The aim of this part is to find the pressure at which the maximum zone-centre phonon frequency without LO shift of AlAu2 (I4/mmm) reaches 260.66 cm⁻¹, to within 2.00 cm⁻¹, using PBEsol calculations in SIESTA 5.4.2. Only the settings 0, 4, 8, 12 and 16 GPa were available for the runs.

A first run was made at 0 GPa and gave 222.15 cm⁻¹. A value below the target was obtained in the first run, which used a setting at one end of the range. The search is therefore continued on the one remaining side, with 8 GPa. The result is 249.38 cm⁻¹. Drawing a straight line through the last two results, the target would be reached at about 11.3 GPa. The closest setting available is 12 GPa, and it gives 261.99 cm⁻¹. That is within the tolerance, so this run concluded the search.